Calculations with PBEsol in GPAW are used to determine the biaxial strain in the (001) plane at which SiGe (Pmna) has a volume per atom of 21.16 Å³, within 0.04 Å³. Because the runs were restricted to -3, -2, -1 and 0 %, intermediate settings are not considered here.

Starting at 0 %, the calculation returns 21.45 Å³. It is known that stretching a crystal usually gives it more volume. With the current value too high, the search therefore continues at −2 %, where the result is 20.92 Å³. A straight line through the last two runs reaches the target at about −1.1 %. The nearest available setting is −1 %, which gives 21.18 Å³. The result is close enough to the target value of 21.16 Å³, so the search ends after three runs.